At which strain along [11-20] under uniaxial stress does the volume per atom of AlN (wurtzite) reach 10.608 Å³, within 0.006 Å³? I answer this question with TPSS calculations in VASP. For this question, I am limited to -0.75, 0, +0.75 and +1.5 %.

At 0 % the calculation gives 10.532 Å³. My result is too low at this point. Since stretching a crystal usually gives it more volume, the next setting should be +0.75 %. It gives 10.570 Å³. A linear estimate based on the last two runs gives about +1.50 %. Since +1.5 % is the nearest setting available, I run it and find 10.608 Å³. That meets the tolerance, and the search is complete.